I looked for the pressure at which the mean nearest-neighbour distance of KYMgN2 (P-4m2) comes to 2.389 Å, within 0.002 Å, using MACE-MPA-0 in MACE. The available settings for runs are 0, 1, 2, 3 and 4 GPa, and no others.

Run one, at 0 GPa: 2.403 Å. The value so far is too high. Since pressure usually brings the atoms closer together, the next run was 2 GPa, which gave 2.378 Å. A straight line through the last two runs reaches the target at about 1.1 GPa. The nearest available setting is 1 GPa, which gives 2.390 Å. This lies within the tolerance of the target, which ends the search.

The table lists every run from the steps above, in order.

| pressure (GPa) | mean nearest-neighbour distance (Å) |
|---|---|
| 0 | 2.403 |
| 2 | 2.378 |
| 1 | 2.390 |